# Selecting from crystals of space group P-6m2 by transverse speed of sound

Among 12 crystals of space group P-6m2, the search is for one with a transverse speed of sound of 1.815 km/s within 0.100 km/s, using PET-OMat-S calculations in UPET, one candidate at a time. For every candidate, the known mean atomic mass is given in the following table.

| candidate | mean atomic mass (u) |
|---|---|
| TaV2N3 | 54.14 |
| AlGaIn2O6 | 42.23 |
| Fe2PI | 67.39 |
| Zn3Ge3B2C2 | 45.97 |
| Ti4AlCoN2 | 38.17 |
| TaNb4P5 | 70.74 |
| TiNbN2 | 42.20 |
| Cr3Ge2 | 60.25 |
| CuAuSn2 | 124.48 |
| NiAg3 | 95.58 |
| Ti4AlSiC2 | 33.82 |
| InCu2Sn | 90.16 |

In earlier results for crystals of space group P-6m2, the transverse speed of sound is mostly lower where the mean atomic mass is higher. This is used to choose the next candidate.

1. Starting with CuAuSn2, the calculation gives 1.599 km/s.
2. Since the result is below the target, the next candidate has a lower mean atomic mass. The choice is NiAg3 (95.58 u), which gives 1.835 km/s.

This crystal is the one the search was looking for, found after two runs.